Calculations with PET-OMAD-S in UPET, made for one candidate at a time, are used to identify which of 8 crystals that contain zinc has a lattice thermal conductivity at 300 K of 4.68 W/(m K), within 0.20 W/(m K). Known from earlier calculations, the transverse speed of sound of the candidates is as follows.

| candidate | structure | transverse speed of sound (km/s) |
|---|---|---|
| Zn4Se3O | P-43m | 2.37 |
| SrZn2P2 | P-3m1 | 3.09 |
| Zn3CdSeS3 | P3m1 | 2.38 |
| ZnCdO2 | P3m1 | 2.05 |
| ZnCdTe2 | P3m1 | 1.73 |
| MgZnO2 | R-3m | 4.06 |
| Ca2ZnN2 | I4/mmm | 3.40 |
| MgZnCdS3 | P3m1 | 2.33 |

Guided by earlier results for crystals that contain zinc, in which a higher transverse speed of sound mostly came with a higher lattice thermal conductivity at 300 K, the search picks its candidates accordingly.

First in line is Zn4Se3O. Its calculated lattice thermal conductivity at 300 K is 9.43 W/(m K).

A lower transverse speed of sound is needed after this high result, and ZnCdTe2, at 1.73 km/s, is calculated next, giving 3.51 W/(m K).

The last two results, on a straight line, point to a transverse speed of sound near 1.86 km/s. Among the candidates not yet calculated, ZnCdO2 (2.05 km/s) lies nearest and gives 4.30 W/(m K).

According to a linear estimate from the last two results, the target corresponds to a transverse speed of sound of about 2.20 km/s. The nearest remaining candidate is MgZnCdS3, at 2.33 km/s, which yields 8.90 W/(m K).

The search ended without a match. Based on the results gathered and the rule that guided the search, the wanted crystal was expected to have a transverse speed of sound between 2.05 km/s and 2.33 km/s, yet none of the untried candidates fell within that range. The closest result was that of ZnCdO2, at 4.30 W/(m K).